The task is to find the strain along [010] under uniaxial stress at which Al3AsPN (Imm2) has a minimum direct gap of 0.887 eV, within 0.002 eV. I use r2SCAN calculations in VASP 6.6.1 for it. I can run the calculations at -1, -0.5, 0, +0.5 and +1 % and at no other settings.

My first run is at 0 %. It gives 0.869 eV. The value is too low. With only one run I cannot tell the direction, so I try +1 % next and get 0.891 eV.

Since the runs at 0 % and +1 % bracket the target, I run +0.5 % in between and get 0.880 eV. Although 0.887 eV falls between the results for the neighbouring settings +0.5 % and +1 %, neither of them comes within the tolerance, so the search ends without a match. Of the two, +1 % comes closest with 0.891 eV, and interpolating linearly between them puts the target near +0.82 %.

Here are all of those runs in one table, in the order I made them.

```
strain (%)	minimum direct gap (eV)
0	0.869
1	0.891
0.5	0.880
```